Which of the films that contain selenium has the ionisation energy we want

Which of 12 films that contain selenium has an ionisation energy of 5.48 eV, to within 0.05 eV? To find out, the ionisation energy is calculated for one candidate at a time with r2SCAN in the unnamed plane-wave code. Each structure had first been relaxed with PBE, a separate method from that used for the calculations themselves. For each candidate, the band gap has already been calculated. Those values are as follows.

```json
[
  {"candidate": "Pb4SeS3(11-20)", "crystal structure": "R-3m", "film": "10.7 Å", "band gap (eV)": 0.4},
  {"candidate": "ZnCdTeSe(11-20)", "crystal structure": "R3m", "film": "10.9 Å", "band gap (eV)": 1.7},
  {"candidate": "GeSn2Te2Se(11-20)", "crystal structure": "P3m1", "film": "8.7 Å", "band gap (eV)": 0.9},
  {"candidate": "InCuSe2(110)", "crystal structure": "I-42d", "film": "8.3 Å", "band gap (eV)": 0.8},
  {"candidate": "ZrCdSeC(11-20)", "crystal structure": "P3m1", "film": "4.0 Å", "band gap (eV)": 1.5},
  {"candidate": "K6Au6Ge3Te4Se8(010)", "crystal structure": "–", "film": "10 Å, Te at the surface", "band gap (eV)": 1.6},
  {"candidate": "CdHgTeSe(11-20)", "crystal structure": "P3m1", "film": "11.4 Å", "band gap (eV)": 1.1},
  {"candidate": "Sn4PbTe4Se(110)", "crystal structure": "I4mm", "film": "12.8 Å", "band gap (eV)": 0.7},
  {"candidate": "Sc2GeTe3Se(100)", "crystal structure": "Imm2", "film": "8.7 Å", "band gap (eV)": 0.7},
  {"candidate": "BiSbSe3(100)", "crystal structure": "Pnma", "film": "5.8 Å", "band gap (eV)": 1.2},
  {"candidate": "Nb2Se3(010)", "crystal structure": "P2_1/m", "film": "3.4 Å", "band gap (eV)": 0.2},
  {"candidate": "Cu2GeSe3(100)", "crystal structure": "Imm2", "film": "4.0 Å", "band gap (eV)": 0.8}
]
```

For films that contain selenium, past results indicate that the band gap and the ionisation energy tend to rise together. A larger band gap therefore points to a higher ionisation energy, which informs the next choice.

The search opens with BiSbSe3(100), and the result is 5.61 eV. Since the value is above the target, a crystal with a smaller band gap comes next. CdHgTeSe(11-20), whose band gap is 1.1 eV, yields 5.47 eV. With that result, the search has found its crystal, after two runs.